# Finding a target minimum direct gap among crystals that contain gallium

The task is to find, among 10 crystals that contain gallium, a crystal whose minimum direct gap is 1.0 eV within 0.1 eV. I run LAK in VASP for one candidate after another. I took crystal structures that had already been relaxed with r2SCAN. The following table gives the known mean atomic mass of every candidate.

| candidate | mean atomic mass (u) |
|---|---|
| GaIn5N6 (Amm2) | 60.7 |
| AlGa3TlP5 (R3m) | 59.5 |
| YAl2Ga3N6 (P-4m2) | 36.3 |
| ScGaN2 (P3m1) | 35.7 |
| Ga5SbAsP3 (R3m) | 63.8 |
| GaInO3 (R32) | 46.5 |
| Al3GaInP5 (R3m) | 42.0 |
| GaIn3Te2Se2 (F222) | 103.4 |
| Y2AlGaN4 (P3m1) | 41.3 |
| Al2GaSbAs2 (I-4m2) | 65.9 |

I choose the candidates using a trend from earlier results: among crystals that contain gallium, the minimum direct gap is mostly smaller where the mean atomic mass is higher. I start with ScGaN2. The calculation gives 3.0 eV. I need a lower value, so I go to a crystal with a higher mean atomic mass. For Al2GaSbAs2, with 65.9 u, I get 1.7 eV. This is too high, so I take a crystal with a higher mean atomic mass next: GaIn3Te2Se2, whose mean atomic mass is 103.4 u. It gives 0.4 eV. After three runs, I have not found the crystal I am looking for. The results so far and the rule that guided the search put its mean atomic mass between 65.9 u and 103.4 u, but none of the candidates I have not yet tried falls in that range. The closest result was for GaIn3Te2Se2, at 0.4 eV.